# Identifying a crystal with the target maximum zone-centre phonon frequency without LO shift among crystals of space group F-43m

The aim is to find, among 9 crystals of space group F-43m, a crystal whose maximum zone-centre phonon frequency without LO shift is within 8 cm⁻¹ of 421 cm⁻¹. Each candidate is calculated in turn with rev-vdW-DF2 in CP2K 2026.2.

From earlier calculations, the candidates have the following volumes per atom.

| candidate | volume per atom (Å³) |
|---|---|
| TaNbW2 | 16.72 |
| CsRbYTlCl6 | 35.96 |
| ZnPt2Sn | 17.25 |
| CsRbTlSbCl6 | 36.10 |
| Li2GaRh | 13.39 |
| Li2ZnIr | 13.37 |
| TaW2Mo | 16.22 |
| CsRbTlBiCl6 | 37.34 |
| Li2AlAg | 15.63 |

Since earlier results for crystals of space group F-43m show that a larger volume per atom mostly goes with a lower maximum zone-centre phonon frequency without LO shift, the choice follows this trend.

1. The first candidate, CsRbTlBiCl6, gives 262 cm⁻¹.
2. Since the result is too low, we turn to a smaller volume per atom and take ZnPt2Sn (17.25 Å³). It gives 148 cm⁻¹.
3. Contrary to the rule of thumb, the result moved away from the target with ZnPt2Sn. Factors other than the volume per atom play a role, and we go on. Since the result is too low, we turn to a smaller volume per atom and take Li2ZnIr (13.37 Å³). It gives 425 cm⁻¹.

The search therefore ends here, with this crystal as the one sought.